# The mean nearest-neighbour distance of W2MoSi6 (C222) as a function of biaxial strain in the (100) plane

At which biaxial strain in the (100) plane does the mean nearest-neighbour distance of W2MoSi6 (C222) come to 2.535 Å, within 0.005 Å? We answer this with r2SCAN calculations in the unnamed plane-wave code. Runs are available at -2.4, -1.2, 0, +1.2 and +2.4 % and at no other setting.

A first calculation at 0 % gives 2.558 Å. With the value too high, the study turns to the side that the physics favours, because stretching a crystal usually moves its atoms apart. It runs -2.4 % and obtains 2.508 Å.

The last two runs define a straight line that hits the target at about -1.1 %. We calculate at the nearest available setting, -1.2 %, which gives 2.534 Å. This is within the tolerance, so the search ends.